# The density of states near the Fermi level across crystals of two elements: finding a match to a target

Using PBE in CP2K, we calculate the density of states near the Fermi level of 12 crystals of two elements one at a time until one comes to 0.33 states/eV per atom, within 0.05 states/eV per atom.

We already have the mean nearest-neighbour distance for each candidate from previous calculations:

| candidate | mean nearest-neighbour distance (Å) |
|---|---|
| PtPb (NiAs type) | 2.84 |
| ZrSi2 (I4/mmm) | 2.67 |
| Pt2Si3 (P6_3/mmc) | 2.48 |
| Al3Cu (R-3m) | 2.66 |
| InRu (CsCl type) | 2.81 |
| TiTa (P4/mmm) | 2.80 |
| Nb3B2 (P4/mbm) | 2.23 |
| TiNb2 (CdI2 type) | 2.82 |
| RuGe (NiAs type) | 2.52 |
| LuS (rock salt) | 2.69 |
| PtSi (P2_13) | 2.47 |
| PtRh (R-3m) | 2.76 |

In earlier results for crystals of two elements, candidates with a larger mean nearest-neighbour distance have mostly had a higher density of states near the Fermi level, which points the search in a useful direction. For the first candidate, TiTa, the calculation gives 1.59 states/eV per atom. The result lies above the target. We therefore move to PtSi, with a smaller mean nearest-neighbour distance of 2.47 Å, and obtain 0.23 states/eV per atom. A linear estimate based on the last two results suggests a mean nearest-neighbour distance of about 2.49 Å. We therefore calculate Pt2Si3, whose mean nearest-neighbour distance of 2.48 Å is the nearest remaining, and find 0.31 states/eV per atom. That matches 0.33 states/eV per atom within the tolerance, so this crystal is the one sought, found after three runs.